We have 13 crystals that contain copper and want the one whose minimum optical phonon frequency is 44 cm⁻¹, within 4 cm⁻¹. Each candidate gets its own PBEsol calculation in the unnamed code, one after another. Here is the bulk modulus for each candidate, taken from earlier calculations:

```
candidate      structure  bulk modulus (GPa)
CuAuSn2            P-3m1                  93
Ni2CuSn3            R-3c                 118
Cu3Pt2             P-3m1                 169
TaCu3S4            I-42m                  93
MgCu4P2         P4_2/mnm                 124
CuAg2Sn               Pm                 108
Ti2GaCu           I4/mmm                 137
MgCu2SiS4          I-42m                  84
Cu2AgSbSe4         I-42m                  64
Ta2CuW            P4/mmm                 225
AlNiCuIr            Pmmm                 220
TiAlCu      half-Heusler                 120
InCuSe2             R-3m                  82
```

Earlier results for crystals that contain copper show that a higher bulk modulus mostly goes with a higher minimum optical phonon frequency, and we use that to pick the next candidate.

First up is TaCu3S4, which gives 61 cm⁻¹. The result is too high, so a crystal with a lower bulk modulus comes next: InCuSe2, with a bulk modulus of 82 GPa. It gives 57 cm⁻¹. The value lies above the target. A crystal with a lower bulk modulus should help, so Cu2AgSbSe4 (64 GPa) is next, giving 33 cm⁻¹. If you put the results up on the board next to the rule that guided the search, they say the bulk modulus of the crystal we are looking for ought to lie between 64 GPa and 82 GPa. When we check the candidates we have not tried yet, though, none of them lands in that range. The nearest result was 33 cm⁻¹, which came from Cu2AgSbSe4.